**Control of the density of TiNbCo4 (F-43m) by biaxial strain in the (111) plane**

We determine, with PBEsol in GPAW 26.7.0, the biaxial strain in the (111) plane at which TiNbCo4 (F-43m) attains a density of 8.266 g/cm³ to within 0.020 g/cm³. The accessible settings are restricted to 0, +1.2, +2.4 and +3.6 %.

Starting at 0 % gives 8.666 g/cm³. The result so far is too high. Given that stretching a crystal usually lowers its density, +2.4 % is run next and yields 8.392 g/cm³. The linear estimate is about +3.5 %. Its nearest available setting, +3.6 %, returns 8.266 g/cm³. This is within tolerance, and the search ends.